### Adjustment of biaxial strain in the (110) plane to obtain a prescribed in-plane stress for BaTiO3 (cubic perovskite)

The target is an in-plane stress of -12.665 GPa for BaTiO3 (cubic perovskite), with an accepted deviation of 1.000 GPa. The required biaxial strain in the (110) plane is found from a series of PBEsol calculations in VASP 6.6.1. The available settings are limited to -3, -1.5, +1.5 and +3 %, and no runs are possible at other values.

The search is started at +1.5 %, where 5.368 GPa is found.

So far the result is too high. It is known that more stretching needs more tensile stress. The search is therefore moved to -3 %, and -13.018 GPa is obtained.

With this result inside the tolerance, the search is complete after two runs.

The setting at which exactly -12.665 GPa would be reached is estimated at about -2.91 % by interpolating between the runs.